This search determined the biaxial strain in its plane at which the minimum direct gap of PtTe2 (single layer) equalled 0.883 eV within 0.020 eV, using PBEsol in Quantum ESPRESSO. The available settings were limited to 0, +1, +2 and +4 %, and no runs were made at other values.

The search began at 0 %, where the calculation gave 1.067 eV.

At the outermost setting, the first run had returned a value above the target. The search continued on the one remaining side with +2 %, which gave 0.873 eV. The target of 0.883 eV was thereby met within the tolerance, and the search ended after two runs.